Target: a density of 5.7 g/cm³, with a tolerance of 0.3 g/cm³. Candidates: 12 crystals of space group P-6m2. Each is calculated in turn with PBE in Quantum ESPRESSO. The table below gives the known mean atomic mass of every candidate.

| candidate | mean atomic mass (u) |
|---|---|
| SrAlSi | 47.6 |
| TiWC2 | 63.9 |
| CoCu6Pt | 79.4 |
| CdNi2Pb | 109.2 |
| Zr4AlGaC2 | 60.7 |
| Cs6IClO2 | 99.2 |
| Ni2CuRu | 70.5 |
| NbNi6Mo | 67.6 |
| Fe2CoPd | 69.3 |
| Y2MgGeS6 | 46.7 |
| La4N2O3 | 70.2 |
| Cu2BiSb | 114.5 |

Earlier results for crystals of space group P-6m2 point to a trend. A higher mean atomic mass mostly comes with a higher density, so we pick candidates accordingly.

Candidate one: TiWC2. Result: 8.8 g/cm³. That result is too high, so a crystal with a lower mean atomic mass comes next: Y2MgGeS6, whose mean atomic mass is 46.7 u. It gives 3.3 g/cm³. The linear estimate from the last two results points to a mean atomic mass near 54.2 u. The nearest remaining crystal is Zr4AlGaC2 (60.7 u), which gives 5.8 g/cm³. That matches the target within the tolerance. This crystal is the one we were looking for.